# How the biaxial strain in the (001) plane is chosen to give LaFe2P2 (I4/mmm) a wanted strain normal to the plane

A value of the biaxial strain in the (001) plane is looked for at which the strain normal to the plane of LaFe2P2 (I4/mmm) lies within 0.200 % of -1.023 %. The calculations are done in VASP with PBE. The choice of settings is limited, since a run can be set up only at -1.6, -0.8, +0.8 and +1.6 %.

A value of 2.250 % is found in the first run, which is made at -1.6 %.

A value that is too high has been obtained. As a crystal that is stretched in a plane usually gets thinner across it, the next run is made at +0.8 %. This run yields -1.125 %.

The difference from the target, -1.023 %, is now within the tolerance, so the search can be ended.